Here we want to know what pressure brings the lattice parameter b of Hf2TaVSi4 (Pmmm) to 4.44 Å, within a tolerance of 0.01 Å. Each step is a calculation with PBEsol using VASP 6.6.1. For this question, the allowed settings are 0, 3, 6 and 12 GPa. A run at any other setting is not possible.

At 12 GPa, the first run comes out at 4.36 Å. So far the value is too low. Since pressure usually shortens the lattice parameters, the next setting should lie on the side this points to, so we try 3 GPa. It gives 4.47 Å. From the last two runs, a linear estimate puts the target at roughly 5.5 GPa. We take 6 GPa, the nearest available setting, and obtain 4.43 Å. We are now within the tolerance, which ends the search after three runs.